At which share of N replaced by As does the density of BN (zinc blende) come to 5.09 g/cm³, within 0.04 g/cm³? This was determined from r2SCAN calculations performed in the unnamed code. Runs are available at 0, 25, 50, 75 and 100 % and at no other settings.

The first run was performed at 50 % and gave 4.81 g/cm³.

With the value too low and only one run available, the direction was uncertain, so a second calculation was carried out at 100 %. It gave 5.20 g/cm³.

The last two results, joined by a straight line, point to about 86 %. A calculation at the nearest available setting, 75 %, gave 5.09 g/cm³.

The result is within the tolerance, and no further runs were needed. In total the search took three runs.